At what biaxial strain in the (110) plane does the mean nearest-neighbour distance of WO3 (ReO3 type) come to 1.912 Å within 0.001 Å? I determined this with WC calculations in SIESTA. The available runs cover -0.8, 0, +0.8 and +1.6 % and nothing in between.

At +1.6 % the result is 1.917 Å. With the value too high, I used what is known from physics: stretching a crystal usually moves its atoms apart. That pointed me to +0.8 %, and the run gave 1.912 Å. This lies close enough to the target of 1.912 Å, and I stopped after two runs.